**A target volume per atom among crystals that contain zinc**

The aim is a crystal with a volume per atom of 21.90 Å³, within 0.40 Å³, chosen from 13 crystals that contain zinc. Candidates are calculated one by one with HSE06 in VASP 6.6.1. What I have to start with is the mean atomic mass of each candidate, listed below.

```json
[
  {"candidate": "Zn2InCuS4", "structure": "I-42m", "mean atomic mass (u)": 54.7},
  {"candidate": "ZnCN2", "structure": "I-42d", "mean atomic mass (u)": 26.4},
  {"candidate": "Zn2AlCuTe4", "structure": "I-42m", "mean atomic mass (u)": 91.5},
  {"candidate": "ZnIn2SnP4", "structure": "Pmm2", "mean atomic mass (u)": 67.2},
  {"candidate": "ZnSe", "structure": "zinc blende", "mean atomic mass (u)": 72.2},
  {"candidate": "Zn4SiSn3P8", "structure": "C2", "mean atomic mass (u)": 55.8},
  {"candidate": "ZnCuAgSiS4", "structure": "I-4", "mean atomic mass (u)": 49.1},
  {"candidate": "MgZnSe2", "structure": "Pmc2_1", "mean atomic mass (u)": 61.9},
  {"candidate": "ZnP2C", "structure": "I-42d", "mean atomic mass (u)": 34.8},
  {"candidate": "CsZnAs", "structure": "P-6m2", "mean atomic mass (u)": 91.1},
  {"candidate": "ZnCd3Se3S", "structure": "Amm2", "mean atomic mass (u)": 83.9},
  {"candidate": "Zn2Si2As3P", "structure": "C2", "mean atomic mass (u)": 55.3},
  {"candidate": "ZnGeSbP", "structure": "I2_12_12_1", "mean atomic mass (u)": 72.7}
]
```

For crystals that contain zinc, I know from earlier results that the volume per atom mostly rises with the mean atomic mass. Where I need a larger volume per atom, I pick a candidate whose mean atomic mass is higher.

My first choice is ZnSe, with a result of 23.12 Å³. That is too high, so I turn to a crystal with a lower mean atomic mass: MgZnSe2, at 61.9 u. It gives 24.73 Å³. Contrary to what the rule of thumb suggests, MgZnSe2 is further from the target than before. The mean atomic mass alone does not settle the matter, so I go on. Since the value lies above the target, I choose a crystal with a lower mean atomic mass. This is ZnCuAgSiS4 (49.1 u), which gives 19.60 Å³. A linear estimate from the last two runs gives a mean atomic mass of about 54.8 u. The closest candidate still available is Zn2InCuS4, at 54.7 u, and it comes out at 20.70 Å³. A straight line through the last two results puts the target at a mean atomic mass of about 60.8 u. Of the crystals left, Zn4SiSn3P8 comes nearest, at 55.8 u, and it gives 21.79 Å³. The result lies within the tolerance of the target, which makes this the crystal I wanted.